# Mean nearest-neighbour distance across crystals of space group P-6m2: locating a target value

The question is which of 9 crystals of space group P-6m2 has a mean nearest-neighbour distance of 2.52 Å, within 0.02 Å. The mean nearest-neighbour distance is calculated with PBE in VASP 6.6.1, one candidate at a time. Each candidate comes with a known mean atomic mass, listed here.

```json
[
  {"candidate": "Fe3Cu3Sn2", "mean atomic mass (u)": 74.4},
  {"candidate": "In3Pd8Sn", "mean atomic mass (u)": 109.5},
  {"candidate": "BaNaZn2Ge2", "mean atomic mass (u)": 72.7},
  {"candidate": "Ni4SiGe", "mean atomic mass (u)": 55.9},
  {"candidate": "Al4AsPO3", "mean atomic mass (u)": 29.1},
  {"candidate": "Al4SbPS3", "mean atomic mass (u)": 39.6},
  {"candidate": "TaMoB4", "mean atomic mass (u)": 53.4},
  {"candidate": "Sc2CO", "mean atomic mass (u)": 29.5},
  {"candidate": "TiNb3N4", "mean atomic mass (u)": 47.8}
]
```

Earlier results for crystals of space group P-6m2 show that those with a higher mean atomic mass mostly have a larger mean nearest-neighbour distance, and this guides the choice of candidates.

The first candidate is Sc2CO, with a mean nearest-neighbour distance of 2.20 Å.

With the result below the target, the search moves to a higher mean atomic mass and takes Ni4SiGe (55.9 u), which gives 2.35 Å.

Since the result falls short of the target, the next choice is BaNaZn2Ge2, whose mean atomic mass of 72.7 u is higher. It yields 2.82 Å.

The results so far, read with the rule that directed the search, narrow the mean atomic mass of the wanted crystal to the range from 55.9 u to 72.7 u. No candidate not yet computed falls within it, so the search ends here after three runs. The best approach to the target of 2.52 Å was 2.35 Å, obtained for Ni4SiGe.